The aim was to find which of 11 films that contain titanium had a density of states near the Fermi level of 0.658 states/eV per atom, within 0.050 states/eV per atom. The density of states near the Fermi level was calculated with PBEsol in VASP 6.6.1 for one candidate at a time.

The following table records the mean nearest-neighbour distance of the candidates, taken from calculations made earlier.

| candidate | crystal structure | film | mean nearest-neighbour distance (Å) |
|---|---|---|---|
| Ti2AlCu(001) | P2_1/m | 22.5 Å | 2.62 |
| TiAl(101) | P4/mmm | 6.9 Å | 2.74 |
| Ti3Al2Ga(100) | – | 8 Å, Al at the surface | 2.75 |
| TiAl3NiPt(010) | Amm2 | 5.8 Å | 2.58 |
| Ti2Ni(111) | antifluorite | 13.3 Å | 2.48 |
| Ti5MoN6(100) | C2/m | 8.9 Å | 2.04 |
| ZrTi2(10-10) | P6/mmm | 4.0 Å | 2.67 |
| HfTiC2(10-10) | R-3m | 5.5 Å | 2.04 |
| Ti2Al7Pt6(10-10) | – | 11 Å, Ti at the surface | 2.49 |
| Ti2NbCN2(001) | Immm | 18.3 Å | 2.10 |
| TiNbSi4(001) | C2/m | 7.2 Å | 2.46 |

Earlier work on films that contain titanium had shown a general tendency for a larger mean nearest-neighbour distance to accompany a higher density of states near the Fermi level, and the search followed this tendency. The first calculation, for TiAl(101), yielded 1.274 states/eV per atom. To lower the result, a candidate with a smaller mean nearest-neighbour distance was selected, namely Ti2Al7Pt6(10-10) (2.49 Å). It gave 0.561 states/eV per atom. The value lay below the target, so the search moved to a larger mean nearest-neighbour distance. For TiAl3NiPt(010), with 2.58 Å, the calculation gave 0.622 states/eV per atom. The crystal that met the target was TiAl3NiPt(010), with 0.622 states/eV per atom, found after three runs.